Among 10 crystals that contain tungsten, one with a density of 6.90 g/cm³, within 0.07 g/cm³, is sought. Candidates are calculated one at a time with rVV10 in the unnamed code.

Already known for all candidates is the mean atomic mass:

```
candidate            mean atomic mass (u)
WMo3Te4Se4 (P3m1)                  108.16
WMoTe4 (C2/m)                      131.70
WMoTe4 (P2_1/m)                    131.70
WMoTe2Se2 (P3m1)                   115.49
NbW3Se8 (Pmm2)                     106.35
WMo3Te4S4 (P3m1)                    92.53
NbWMo2S8 (P-6m2)                    60.43
Re2WTe2Se2S2 (P3m1)                114.84
Hg8WSe6S (P3m1)                    143.40
W2Te3Se (P-6m2)                    138.24
```

Among crystals that contain tungsten, those with a higher mean atomic mass have mostly had a higher density in earlier results, and the choice of candidates follows this.

For WMoTe4 (P2_1/m), the first candidate, the density is 8.12 g/cm³. This is too high, so a crystal with a lower mean atomic mass comes next: NbW3Se8, with 106.35 u. It gives 8.14 g/cm³. The result for NbW3Se8 moved away from the target, against the rule of thumb, so mean atomic mass is not all that counts. The search goes on. Since the value is too high, the search moves to a lower mean atomic mass: WMo3Te4S4 (92.53 u), giving 6.91 g/cm³. With the result inside the tolerance of the target, this crystal is the one sought. The search took three runs.